At what pressure does InB2SbN2 (Cm) reach a lattice parameter c of 7.7948 Å, to within 0.0500 Å? To find out, we run PBEsol calculations in VASP at several settings. You can choose from 0, 3, 6 and 9 GPa. Other settings cannot be run.

To begin, we calculate at 9 GPa. The result is 6.7520 Å. The current result is too low. It is known that pressure usually shortens the lattice parameters, so the search continues with 6 GPa. This gives 6.9340 Å. That moved in the right direction, though not far enough. The next run is at 3 GPa, further on, and gives 7.1916 Å. The last step went the right way but not far enough, so we go further, to 0 GPa. It gives 7.7677 Å. At 0 GPa we reach 7.7677 Å, so the target is met. In all, four runs were needed.